The question here is at which biaxial strain in the (001) plane the density of CuSbSe2 (Pnma) reaches 5.64 g/cm³, to within 0.01 g/cm³. We answer it with PBE calculations in GPAW 26.7.0. The set of possible runs is fixed: -1.5, 0, +1.5 and +3 %.

The first run, at 0 %, gives 5.80 g/cm³.

The value so far is too high. Since stretching a crystal usually lowers its density, the next run moves to +3 %, which gives 5.64 g/cm³.

This meets the target of 5.64 g/cm³ within the tolerance, so no further runs are needed.